The question is at which pressure the lattice parameter c of AlB2N3 (Cmc2_1) reaches 4.2872 Å, within 0.0050 Å. Calculations with PET-MAD-S 1.6 in UPET answer it. Calculations are available only at 0, 4, 8, 12 and 16 GPa, so the answer must be chosen from these settings.

The first run, at 0 GPa, gives 4.3439 Å. The value so far is too high. Since pressure usually shortens the lattice parameters, the next run uses 4 GPa, which gives 4.3160 Å. From a linear estimate based on the last two runs, the target should lie near 8.1 GPa. The run at 8 GPa, the nearest available setting, gives 4.2892 Å. With this result inside the tolerance, the search stops.